Goal: the thickness of a film with (110) faces at which the mean nearest-neighbour distance of Cs2PtBr6 (Fm-3m) reaches 2.7418 Å, within 0.0010 Å. Calculations use r2SCAN in VASP 6.6.1. Calculations can be done for 3.9, 7.8, 11.7 and 15.6 Å and for no other settings.

At 11.7 Å, the first calculation gives 2.7685 Å.

This is too high. One run does not show which way to go, so a second run is made at 7.8 Å. It gives 2.7569 Å.

Not far enough yet. Going on to 3.9 Å gives 2.7422 Å.

This is within the tolerance. The search ends here.